**Ionisation energy of Sn2SeS3 (single layer) as a function of share of Sn replaced by Hf**

Calculations with PBEsol in VASP 6.6.1 are used to identify the share of Sn replaced by Hf that brings the ionisation energy of Sn2SeS3 (single layer) to 5.93 eV, within 0.01 eV. Results can be obtained at 0, 25, 75 and 100 %, and at no other settings.

The search begins at 75 %, where the result is 6.06 eV. As the value is too high and the direction of change is not yet known, a second run at 25 % is performed, with a result of 6.20 eV. The last step went in the wrong direction. The next run is therefore made at 100 %, on the other side, and gives 5.93 eV. This value lies within the tolerance, and the search concludes.